Finding the pressure at which CaCN2 (R-3m) has the desired volume per atom

At what pressure does the volume per atom of CaCN2 (R-3m) reach 13.69 Å³, within 0.07 Å³? This is determined by calculations with PBE in VASP. The runs are restricted to the settings 0, 2, 4, 6 and 8 GPa. Intermediate values cannot be computed.

The initial run at 0 GPa gives a value of 14.86 Å³. It is known that pressure lowers the volume per atom. With the current value too high, this points to 2 GPa as the next setting, which gives 14.43 Å³. Drawing a straight line through the last two results places the target at about 5.4 GPa. The run is made at 6 GPa, the nearest setting, and gives 13.73 Å³. Since this is within the tolerance, the search is closed, having taken three runs in total.